Control of the lattice parameter a of TaNbW2 (F-43m) by way of the pressure

The aim is to find the pressure at which TaNbW2 (F-43m) has a lattice parameter a of 6.32 Å, to within 0.01 Å. Each run uses PBEsol in VASP. No setting other than 0, 3, 6 and 12 GPa is available for a run.

The first run, at 0 GPa, gives 6.41 Å. The current result is too high, and pressure usually shortens the lattice parameters. This points to 6 GPa as the next setting. The run there gives 6.36 Å. By a linear estimate from the two most recent runs, the target lies at about 10.8 GPa. At 12 GPa, the nearest available setting, the result is 6.32 Å. With the target at 6.32 Å, the result falls within the tolerance. The search therefore stops.